Task: search 10 silver-doped crystals for a change in volume per atom of 0.56 % within 0.10 %, running SevenNet-0 in SevenNet 0.13.0 for one candidate at a time.

Below, distance to the site's neighbours for each candidate, taken from earlier calculations.

\begin{tabular}{lrrr}
\hline
candidate & crystal structure & defect & mean distance to neighbours (Å) \\
\hline
Mg2ZnO3 & P-3m1 & Ag-doped, cell of 24 atoms & 2.29 \\
Pd & fcc & Ag-doped, cell of 27 atoms & 2.82 \\
Mg4ZnO5 & R-3m & Ag-doped, cell of 40 atoms & 2.29 \\
ZnO & rock salt & Ag-doped, cell of 32 atoms & 2.31 \\
Ni & fcc & Ag-doped, cell of 27 atoms & 2.53 \\
In & bcc & Ag-doped, cell of 32 atoms & 3.04 \\
Zn2SiO4 & I-42d & Ag-doped, cell of 28 atoms & 2.20 \\
BaCd11 & I4\_1/amd & Ag-doped, cell of 24 atoms & 3.24 \\
LiMg7 & P-6m2 & Ag-doped, cell of 24 atoms & 3.08 \\
RuB2 & Pmmn & Ag-doped, cell of 48 atoms & 2.34 \\
\hline
\end{tabular}

Guide: in earlier results for silver-doped crystals, the change in volume per atom is mostly smaller where the distance to the site's neighbours is larger. The search begins with Ag-doped LiMg7, giving -2.47 %. This is too low, so a crystal with a smaller distance to the site's neighbours comes next: Ag-doped RuB2, with a distance to the site's neighbours of 2.34 Å. It gives 1.19 %. A straight line through the last two results puts the target at a distance to the site's neighbours of about 2.47 Å. Of the crystals left, Ag-doped Ni comes nearest (2.53 Å), and it gives 1.83 %. With Ag-doped Ni, the result departs from the target despite the rule of thumb. Distance to the site's neighbours is therefore not everything, and we proceed. Since the value is too high, Ag-doped Pd follows, its distance to the site's neighbours being larger at 2.82 Å. It yields 0.52 %. The search ends here: this crystal is the one sought, after four runs.